# Search over the biaxial strain in the (010) plane for a target density of Al2Ga4SbP5 (Cm)

The aim was to find the biaxial strain in the (010) plane at which the density of Al2Ga4SbP5 (Cm) reached 3.879 g/cm³ within 0.009 g/cm³. This was determined from PBEsol calculations in VASP. The grid of settings comprised -1.6, -0.8, 0, +0.8 and +1.6 % only.

The search began at 0 %, where the value was 3.924 g/cm³.

The result was too high. It is known that stretching a crystal usually lowers its density. The search therefore moved to +0.8 %, and this run gave 3.879 g/cm³.

This agreed with the target of 3.879 g/cm³ within the tolerance, and no more runs were needed after two runs.